### Finding a target density among crystals that contain calcium

The task is to find which of 12 crystals that contain calcium has a density of 0.6 g/cm³, within 0.1 g/cm³. We calculate the density for one candidate at a time with PBE in VASP.

The table below lists the mean atomic mass of each candidate, which is already known.

```
candidate          mean atomic mass (u)
CaSc2 (P6/mmm)                       43
CaCu4Bi (P-6m2)                      84
Ca4Au (P6/mmm)                       71
Ca4Si3N (P1)                         32
Ca2BeCl6 (Fm-3m)                     34
BaCaS2 (P4/mmm)                      60
CaZr (P4/mmm)                        66
Ca2Te2H5 (P4/mmm)                    38
CaH8 (Cmm2)                           5
CaH3 (Cu3Au type)                    11
Ca2Sn2N (Pmm2)                       66
CaZr (rock salt)                     66
```

Earlier results for crystals that contain calcium show that those with a higher mean atomic mass mostly have a higher density. We use this to guide the choice. The search begins with CaZr (rock salt). Its density is 3.5 g/cm³. Too high. We pick Ca4Si3N, whose mean atomic mass is lower at 32 u, and obtain 2.3 g/cm³. We are above the target. The next crystal, CaH8, has a lower mean atomic mass (5 u) and gives 0.6 g/cm³. Its value is close enough to 0.6 g/cm³, which makes it the crystal we wanted. The search took three runs.